A series of PBEsol calculations in VASP was undertaken to establish the pressure at which the lattice parameter a of MgZn3O4 (P3m1) lies within 0.003 Å of 3.194 Å. Runs are possible at 0, 3, 6, 9 and 12 GPa and at no other settings.

The initial run was made at 0 GPa and produced 3.250 Å. It is established that pressure usually shortens the lattice parameters. Given that the value so far is too high, the next setting to examine is 6 GPa, and its result is 3.211 Å.

On a straight-line estimate through the last two results, the target lies at about 8.6 GPa. The next run was therefore made at 9 GPa, the nearest possible setting, and gave 3.195 Å. The tolerance is met, and the search is accordingly closed.

All of the runs discussed in this section are collected below in chronological order.

| pressure (GPa) | a (Å) |
|---|---|
| 0 | 3.250 |
| 6 | 3.211 |
| 9 | 3.195 |